KF (rock salt): locating a target volume per atom as a function of isotropic strain

The isotropic strain at which the volume per atom of KF (rock salt) reaches 21.2 Å³, within 0.2 Å³, is determined from r2SCAN calculations performed with the unnamed plane-wave code. Runs could be performed at -5.94, -3, -2.09, 0, +4.05 and +4.79 % only.

A value of 21.6 Å³ results from the initial calculation at +4.79 %.
+4.05 % was tried next, because the value so far was too high and a stretched lattice has more volume per atom. It gave 21.2 Å³.
With this value, the target of 21.2 Å³ is reached within the tolerance after two runs, and the search was stopped.